With r2SCAN+D4 in the unnamed code, the minimum direct gap of 12 crystals that contain selenium is calculated in turn to find one within 0.10 eV of 3.00 eV. Known values of mean atomic mass for the candidates:

```
candidate           mean atomic mass (u)
ZnHgSe2 (Pna2_1)                     106
Mg2Zn3SeS4 (I-4m2)                    45
GaCuSe2 (I-42d)                       73
LiInSe2 (I-42d)                       70
MgSe (P6_3mc)                         52
Sb2Se3 (R-3m)                         96
Mg3Zn2CdSe6 (P31m)                    66
Bi2Se3 (R-3m)                        131
BeCd5Te4Se2 (P3m1)                   103
GaInSeS (P3m1)                        74
BiSbSe3 (Pnma)                       114
GaInSeS (P-6m2)                       74
```

For crystals that contain selenium, earlier results link a higher mean atomic mass to lower values of minimum direct gap in most cases, which guides the choice of candidate. The first candidate is Bi2Se3, with a minimum direct gap of 0.69 eV. That is too low, so a crystal with a lower mean atomic mass comes next: GaCuSe2, with 73 u. It gives 0.63 eV. The result for GaCuSe2 moved away from the target, against the rule of thumb, so the mean atomic mass is not all that counts. The search goes on. We're under the target, so the next candidate should have a lower mean atomic mass. Mg2Zn3SeS4 has 45 u, and it comes out at 3.01 eV. This is the crystal that was looked for, and the search ends.